This search looks for a crystal with a basal-plane Drude plasma energy of 5.258 eV, within 0.100 eV, among 9 crystals that contain zirconium. Each candidate is calculated separately with PBEsol as implemented in the unnamed plane-wave code. The candidates and their volume per atom, known from earlier calculations, are as follows.

| candidate | structure | volume per atom (Å³) |
|---|---|---|
| ZrHfSiGe | P4/mmm | 19.2 |
| Zr2VC3 | P-3m1 | 11.3 |
| ZrMo2CN2 | P3m1 | 10.6 |
| ZrTiGe | P4/nmm | 17.9 |
| ZrNbCN | R3m | 11.5 |
| ZrVSi2 | P4/mmm | 16.7 |
| ZrC2 | P6/mmm | 9.4 |
| Zr2Ir | I4/mcm | 19.7 |
| ZrTaC2 | P-4m2 | 14.8 |

Earlier results for crystals that contain zirconium show that those with a larger volume per atom mostly have a lower basal-plane Drude plasma energy. This guides the choice of candidates.

1. For the first candidate, ZrNbCN, the basal-plane Drude plasma energy comes out as 6.819 eV.
2. As the result lies above the target, ZrVSi2 is chosen next for its larger volume per atom of 16.7 Å³. It yields 3.397 eV.
3. The last two results, taken on a straight line, reach the target at a volume per atom of approximately 13.9 Å³. The candidate closest to this value is ZrTaC2 (14.8 Å³), for which the result is 4.638 eV.

The search concludes with no crystal identified. By the guiding rule and the values obtained in three runs, the volume per atom of the wanted crystal should lie between 11.5 Å³ and 14.8 Å³. Among the candidates not yet tried, none has a volume per atom in that range. Of the results, ZrTaC2 came closest, at 4.638 eV.